**Adjusting biaxial strain in the (0001) plane to reach a specified density in Li2NbBiO6 (R3)**

For Li2NbBiO6 (R3), the biaxial strain in the (0001) plane is varied until the density comes to 5.332 g/cm³, within 0.020 g/cm³. The calculations use optB88-vdW in SIESTA 5.4.2. The available settings are 0, +1.5, +3 and +4.5 %, and runs at any other setting are not possible.

The first run, at +4.5 %, gives 5.194 g/cm³. Because stretching a crystal usually lowers its density, a value that is too low calls for a move toward +3 %. That run gives 5.326 g/cm³. This matches the target within tolerance. Two runs in total.